Which strain along [0001] under uniaxial stress brings the transverse strain of LiBS2 (P3m1) to -0.23 % within 0.03 %? LDA runs in VASP 6.6.1 decide it. Only -2, -1, +1 and +2 % are available as settings.

First run at +1 %: -0.12 %.

The value is too high. Since a crystal that is stretched in one direction usually shrinks across it, the next setting is +2 %, which gives -0.22 %.

This is within tolerance, and the search ends after two runs.